Screening crystals of space group R3 for a target Young's modulus

A Young's modulus of 92.9 GPa, with a tolerance of 7.0 GPa, is to be found among 8 crystals of space group R3. Each candidate is calculated separately with r2SCAN+rVV10 in the unnamed plane-wave code. For each candidate, formation energy is already known from earlier calculations and is listed here:

```json
[
  {"candidate": "YScAl2O6", "formation energy (eV/atom)": -3.514},
  {"candidate": "MgZnSn2O6", "formation energy (eV/atom)": -2.085},
  {"candidate": "MgZnGe2O6", "formation energy (eV/atom)": -2.119},
  {"candidate": "YSc2AlO6", "formation energy (eV/atom)": -3.684},
  {"candidate": "MgHf2ZnO6", "formation energy (eV/atom)": -3.168},
  {"candidate": "Mo3Te5Se", "formation energy (eV/atom)": -0.280},
  {"candidate": "PbSb2O6", "formation energy (eV/atom)": -1.332},
  {"candidate": "Hf3Te5Se", "formation energy (eV/atom)": -1.068}
]
```

For crystals of space group R3, earlier results show that a higher formation energy mostly goes with a lower Young's modulus. This was used to guide the choice. The first candidate is YScAl2O6, for which a Young's modulus of 246.1 GPa is obtained. As the result is above the target, Hf3Te5Se was chosen next for its higher formation energy (-1.068 eV/atom). This gives 49.8 GPa. From a straight line through the two most recent results, a formation energy of about -1.605 eV/atom is expected to meet the target. PbSb2O6, with -1.332 eV/atom, is nearest among those left and yields 95.4 GPa. The result lies within tolerance, so this is the crystal being searched for.